### Searching crystals that contain hydrogen for a target electronic permittivity

The question is which of 12 crystals that contain hydrogen reaches an electronic permittivity of 7.473, with a tolerance of 0.200. PBEsol calculations in the unnamed plane-wave code test one candidate at a time.

The table lists the minimum direct gap for each candidate, taken from earlier calculations.

| candidate | structure | minimum direct gap (eV) |
|---|---|---|
| LiCuHBr | P3m1 | 1.53 |
| CsPH2O4 | P2_1/m | 5.41 |
| LuHO2 | Pmn2_1 | 4.38 |
| Na2H6SeSO10 | P1 | 4.05 |
| LaH2F | P6/mmm | 2.30 |
| Li4PH | I4_1/a | 1.59 |
| Li4AsH | I4_1/a | 1.36 |
| CaH2 | Pnma | 3.55 |
| Li2H6SeSO10 | P1 | 4.08 |
| MgH2 | Pbcn | 3.52 |
| YHO2 | Pmn2_1 | 5.05 |
| NaHO | P2_1/m | 3.00 |

Among crystals that contain hydrogen, a larger minimum direct gap mostly goes with a lower electronic permittivity, according to earlier results. The choice of candidate follows this.

1. The first candidate is CsPH2O4, and its electronic permittivity comes out as 2.452.
2. Too low, so the search moves to a smaller minimum direct gap. Li4PH, at 1.59 eV, gives 6.704.
3. That lies below the target. Choosing a smaller minimum direct gap leads to Li4AsH, at 1.36 eV, which gives 7.424.

It is therefore the crystal that was sought, and no further candidates need checking.